This search covers 11 crystals of space group P6_3/mmc. The goal is a mean nearest-neighbour distance of 2.48 Å within 0.02 Å, and candidates are calculated one after another using MS-PBEl in VASP. The candidates and their known mean atomic mass are listed below.

| candidate | mean atomic mass (u) |
|---|---|
| NbS | 62 |
| Ge | 73 |
| Ti2GeC | 45 |
| YAgO2 | 57 |
| TiN | 31 |
| YCuO2 | 46 |
| Ti2AlC | 34 |
| CsYO2 | 63 |
| LiYO2 | 32 |
| YAuO2 | 79 |
| AlAgO2 | 42 |

In earlier results for crystals of space group P6_3/mmc, candidates with a higher mean atomic mass mostly showed a larger mean nearest-neighbour distance. That trend guides the selection here. Run 1: Ti2GeC, giving 2.28 Å. Since the value is too low, the next choice is NbS, whose mean atomic mass of 62 u is higher. It yields 2.40 Å. According to a straight line through the two most recent results, the target corresponds to a mean atomic mass of about 73 u. The candidate closest to this value is Ge, with 73 u, and it produces 2.47 Å. This is close enough to the target, and the search among the candidates ends here after three runs.